What we set out to find was the pressure that brought the minimum direct gap of GaInSe2 (R3m) to 1.399 eV within 0.010 eV, using LAK calculations in VASP 6.6.1. We did not relax the structures in these runs. That had been done beforehand with r2SCAN+D3(BJ). Only the settings 0, 2, 4 and 6 GPa are admissible for the calculations.

At 0 GPa, the starting point, the calculation gave 1.251 eV.

That first run, at the outermost setting, gave a value that was too low. Nothing lay past it, so we went the other way to 2 GPa, and the result was 1.289 eV.

From the last two runs, a linear estimate gave about 7.8 GPa. We could not run exactly there, so we took 6 GPa and got 1.519 eV.

Joining the last two results with a straight line pointed to about 3.9 GPa for the target. The run at 4 GPa, the nearest available setting, gave 1.396 eV.

That landed within the tolerance, which ended the search.